For Ta3Nb3Si4 (Amm2), the biaxial strain in the (001) plane is adjusted until the mean nearest-neighbour distance comes to 2.5563 Å, within 0.0010 Å. The mean nearest-neighbour distance is calculated with PET-OMat-S in UPET 0.3.1. Runs are available only at -1.6, -0.8, 0, +0.8 and +1.6 %.

The first run, at 0 %, gives 2.5486 Å.

So far the result is too low. Because stretching a crystal usually moves its atoms apart, the search moved to +0.8 %. That run gave 2.5521 Å.

A straight line through the last two runs reaches the target at about +1.76 %. The nearest available setting is +1.6 %. It gives 2.5557 Å.

The search finished after three runs. The last result is within the tolerance.

All runs are listed below in the order they were made.

| strain (%) | mean nearest-neighbour distance (Å) |
|---|---|
| 0 | 2.5486 |
| 0.8 | 2.5521 |
| 1.6 | 2.5557 |